We want to find which of 15 crystals of space group P4/nmm has an effective electron mass of 0.523 mₑ, within 0.010 mₑ. We calculate the effective electron mass for one candidate at a time with PBEsol in VASP. Earlier calculations give the band gap of each candidate, as listed below.

```
candidate,band gap (eV)
KLiTe,2.471
SrIF,4.314
KMgAs,1.203
SrMgF4,5.840
RbKS,2.159
Na2GaH4ClO4,4.124
BaCuSF,1.504
CsCdP,0.353
NaCaAs,1.045
BaAgSF,1.474
CsNaSe,1.335
NaLiS,3.099
BaCdPF,1.047
Na2ScH4ClO4,4.473
KTiBiO4,2.155
```

The choice follows a trend from earlier results. In crystals of space group P4/nmm, the effective electron mass is mostly larger when the band gap is larger.

The search opens with NaLiS, which gives 0.308 mₑ.

Since the last value is too low, the next candidate is Na2ScH4ClO4, with a larger band gap of 4.473 eV. We obtain 0.487 mₑ.

Because the result is too low, we move to a larger band gap and choose SrMgF4 (5.840 eV). Its result is 0.522 mₑ.

The result falls within the tolerance, so this is the crystal the search is after.